The task is to pick out, among 10 crystals of space group I-4m2, one with a volume per atom of 11.233 Å³, within 0.400 Å³. Each candidate is calculated in turn with PBE in VASP. The following table gives the known mean atomic mass for every candidate.

| candidate | mean atomic mass (u) |
|---|---|
| Li2ScInO4 | 30 |
| MnCoB2 | 34 |
| FeCoB2 | 34 |
| ZrTaCoSi2 | 77 |
| B8Bi3SbAs4 | 71 |
| GaInGeSe4 | 82 |
| Sc2AsPO8 | 27 |
| NiPtGe | 109 |
| CeFeRuP2 | 72 |
| FeSbO4 | 40 |

Earlier results for crystals of space group I-4m2 offer a useful guide: among them, a higher mean atomic mass mostly goes with a larger volume per atom. That pattern shapes the choice of which candidate to try.

To start with, ZrTaCoSi2 is calculated and gives 16.000 Å³. That is too high, so the next candidate should have a lower mean atomic mass: FeSbO4, with 40 u. It gives 12.794 Å³. Being too high, the result points towards a lower mean atomic mass, so Li2ScInO4 is tried next. Its mean atomic mass is 30 u, and it yields 10.967 Å³. That falls inside the tolerance, so this is the crystal the search set out to find.